Searching among films with (11-20) faces for a chosen density of states near the Fermi level

We search 10 films with (11-20) faces for one with a density of states near the Fermi level of 0.53 states/eV per atom, give or take 0.02 states/eV per atom, running LDA in CP2K for one candidate at a time. For each candidate, the mean nearest-neighbour distance is already known from earlier calculations. The table collects these values.

```
candidate         crystal structure                    film  mean nearest-neighbour distance (Å)
HgGeSb2(11-20)                  R3m                   6.7 Å                                2.643
AlBSb2(11-20)                   R3m                   6.1 Å                                2.228
MoC(11-20)                  WC type                   8.8 Å                                2.107
NiTeSe(11-20)                  P3m1                   9.3 Å                                2.349
LaHg2(11-20)                 P6/mmm                  12.5 Å                                3.011
NiTe(11-20)               NiAs type                   6.0 Å                                2.501
CdSnTe2(11-20)                 R-3m                   6.5 Å                                2.895
CdSnAs2(11-20)                 R-3m                   6.0 Å                                2.660
La3Cu4Hg2(11-20)                  –  8 Å, Cu at the surface                                2.708
Y(11-20)                        hcp                   9.0 Å                                3.374
```

Within films with (11-20) faces, earlier results show that a larger mean nearest-neighbour distance mostly means a higher density of states near the Fermi level. The search relies on this rule for these crystals only.

We begin the search at AlBSb2(11-20), which yields 0.22 states/eV per atom. Below target, so a larger mean nearest-neighbour distance is next: NiTe(11-20) (2.501 Å) gives 0.75 states/eV per atom. We fit a straight line to the last two results and find a mean nearest-neighbour distance of about 2.388 Å. Among the rest, NiTeSe(11-20) (2.349 Å) is nearest. It gives 0.54 states/eV per atom. That settles it. This crystal is the one sought, found after three runs.